Which biaxial strain in the (010) plane gives Ta2WMoC4 (Amm2) a mean nearest-neighbour distance of 2.193 Å, within 0.003 Å? To find out, we calculate the mean nearest-neighbour distance with PET-OMat-S in UPET at several settings. The choice is restricted to -3, -1.5, 0, +1.5 and +3 %, since these are the only settings at which a run can be made.

The search opens with a run at 0 %, which gives 2.204 Å. So far the value is too high. Physics gives a clear hint here: stretching a crystal usually moves its atoms apart. Following that hint, we move to -3 % and obtain 2.180 Å.

The last two points, joined by a straight line, reach the target at about -1.4 %. At -1.5 %, the nearest setting, the result is 2.192 Å. That is close enough to the target of 2.193 Å, so we stop.